In this part we want to find the pressure at which the band gap of BaIBr (half-Heusler) reaches 4.002 eV, within 0.010 eV. To answer this we ran calculations with PBEsol in GPAW. The calculations could be done at 0, 2, 4 and 8 GPa only.

The first run, at 8 GPa, gives 3.761 eV. The value from the first run, at the extreme setting, was too low. With only one direction left to go, we moved on to 2 GPa. This run gave 3.935 eV. The linear estimate from the last two runs is about −0.3 GPa. We used 0 GPa, the nearest available setting, which gives 3.999 eV. This meets the target of 4.002 eV within the tolerance, which ends the search.